# The biaxial strain in the (001) plane at which NaVO2 (R-3m) reaches a target minimum optical phonon frequency

We determine the biaxial strain in the (001) plane at which NaVO2 (R-3m) has a minimum optical phonon frequency of 153.18 cm⁻¹. The tolerance is 1.00 cm⁻¹. Calculations use SevenNet-l3i5+D3(BJ) as implemented in SevenNet. Calculations are available only at -1.5, 0, +1.5 and +3 %.

At 0 %, the first calculation yields 155.21 cm⁻¹. This value is too high. One run does not show the direction, so we try +1.5 %. It gives 149.79 cm⁻¹. No available setting meets the target. The neighbouring settings 0 % and +1.5 % bracket 153.18 cm⁻¹, but both miss the tolerance. 0 % comes closest and gives 155.21 cm⁻¹. A straight line between the two results crosses the target near +0.6 %.